A search among crystals of three elements for a given effective electron mass

This search looks among 13 crystals of three elements for one with an effective electron mass of 0.688 mₑ, within 0.020 mₑ. Candidates are calculated one by one with r2SCAN in VASP. For each candidate, earlier calculations provide the band gap. These values are given in the table.

| candidate | band gap (eV) |
|---|---|
| HfSi3S8 (C2/m) | 0.7 |
| Sr4Sb2O (I4/mmm) | 1.3 |
| ScTaO4 (P2_1/c) | 3.1 |
| LuYO3 (R-3c) | 3.7 |
| GeSnO4 (P312) | 3.1 |
| K2GeBr6 (Fm-3m) | 0.9 |
| RbCdCl3 (P6_3mc) | 4.2 |
| Ag3BiS3 (R3c) | 1.1 |
| ZrGeO4 (Pmmn) | 1.7 |
| NbAlO4 (P2/c) | 3.7 |
| LuScO3 (R-3c) | 3.5 |
| ZnGeO2 (Cmmm) | 0.7 |
| AlIn3N4 (C2/m) | 1.1 |

We choose candidates using a trend in earlier results for crystals of three elements. In these, the effective electron mass is mostly larger when the band gap is larger.

The search begins with AlIn3N4. Its effective electron mass is 0.140 mₑ. The value falls short of the target. LuScO3, whose band gap is larger at 3.5 eV, is calculated next. It gives 0.697 mₑ. This is the crystal we were looking for. No more candidates are needed.